**Target mean nearest-neighbour distance of LiAlO2 (R-3m): scan over pressure**

At which pressure does the mean nearest-neighbour distance of LiAlO2 (R-3m) come to 1.942 Å, within 0.001 Å? Runs with PET-MAD-S 1.6 in UPET were made to find out. No runs were possible between or beyond the listed settings, which were 0, 1.5, 3 and 4.5 GPa.

A first run at 0 GPa gave 1.954 Å.

Because pressure usually brings the atoms closer together and the value so far was too high, the setting 3 GPa was tried next. It gave 1.943 Å. The value lay within the tolerance, which ended the search.